Question: at which biaxial strain in the (110) plane does the minimum direct gap of BaSrHf2O6 (I-42m) reach 4.019 eV, within 0.005 eV? Calculations with PBE in Quantum ESPRESSO 7.5 are used to find out. We can set up runs at -2, -1, 0, +1 and +2 % and at no other setting.

First run at −1 %: 4.006 eV.

Since the value is too low and the trend is unknown, a test run follows at −2 %: 4.018 eV.

This meets the target of 4.019 eV. Search ends.